**Search over biaxial strain in the (0001) plane for a chosen mean nearest-neighbour distance of WMo3SeS7 (P3m1)**

r2SCAN+rVV10 calculations in the unnamed plane-wave code are used to find the biaxial strain in the (0001) plane at which WMo3SeS7 (P3m1) has a mean nearest-neighbour distance of 2.4233 Å, to within 0.0010 Å. The available settings are -1, 0, +1 and +2 %, and no runs can be made at other values.

First run at +2 %: 2.4303 Å.

So far the result is too high. Because stretching a crystal usually moves its atoms apart, the search moves to +1 %. The result there is 2.4226 Å.

This meets the target within the tolerance, and no further runs are needed.